The task was to find the shear strain between [11-20] and [1-100] at which the minimum direct gap of RbLuSe2 (R-3m) reached 2.02 eV, within 0.01 eV. This was determined with LDA (VWN) calculations in FLEUR. The geometries used were taken from prior relaxations with PBE. No runs could be made outside the settings 0, +2.25, +4.5 and +6.75 %.

The starting point was 0 %. The result was 2.22 eV.

Since the first run was already at the limit of the range and gave too high a value, the remaining settings all lay in one direction. +4.5 % was selected next. Result: 2.10 eV.

The last two runs, joined by a straight line, indicated about +7.5 %. At +6.75 %, the closest available, the result was 2.02 eV.

This satisfied the target value, 2.02 eV, within the tolerance. The search was stopped after three runs.